We searched 12 films that contain strontium for a surface energy of 0.38 J/m² within 0.03 J/m², calculating one candidate at a time with PBE in VASP.

The table lists the mean nearest-neighbour distance of each candidate, taken from earlier calculations.

| candidate | crystal structure | film | mean nearest-neighbour distance (Å) |
|---|---|---|---|
| Sr2CuO3(001) | Immm | 6.4 Å | 2.169 |
| Sr2Ag2PbAs(11-20) | P-6m2 | 9.4 Å | 2.867 |
| SrZrO3(100) | Pnma | 8.8 Å | 2.130 |
| Sr2Si(010) | Pnma | 7.7 Å | 3.059 |
| SrCaTeS(11-20) | R3m | 6.6 Å | 2.910 |
| SrCa2BiP(110) | P4/mmm | 6.1 Å | 2.915 |
| SrCa(101) | P4/mmm | 13.4 Å | 3.975 |
| SrCoNiAs2(100) | I-4m2 | 4.0 Å | 2.421 |
| SrPb(010) | Cmcm | 18.6 Å | 3.339 |
| SrIn2Pt(001) | Cmcm | 8.0 Å | 2.860 |
| SrSnO3(100) | Pnma | 11.6 Å | 2.141 |
| BaSrCuO3(100) | C2/m | 19.5 Å | 2.195 |

The choice is guided by earlier results for films that contain strontium: where the mean nearest-neighbour distance is larger, the surface energy is mostly lower.

1. The first candidate is SrIn2Pt(001), with a surface energy of 0.81 J/m².
2. Above the target, hence SrCa(101) next, whose mean nearest-neighbour distance of 3.975 Å is larger. Result: 0.40 J/m².

That matches 0.38 J/m² within tolerance, and this crystal is the one looked for, found after two runs.